Search over thickness of a film with (110) faces for AlRh (CsCl type). Target work function: 4.946 eV within 0.007 eV. Each run is an r2SCAN calculation in the unnamed code. Calculations can be done for 4.2, 8.5, 12.7 and 17 Å and for no other settings.

The search starts at 4.2 Å, which gives 4.836 eV.

An extreme setting was used for the first run. The value it gave was too low. The search can only move one way from there. 12.7 Å came next. It gave 4.950 eV.

This is close enough. The search is complete after two runs.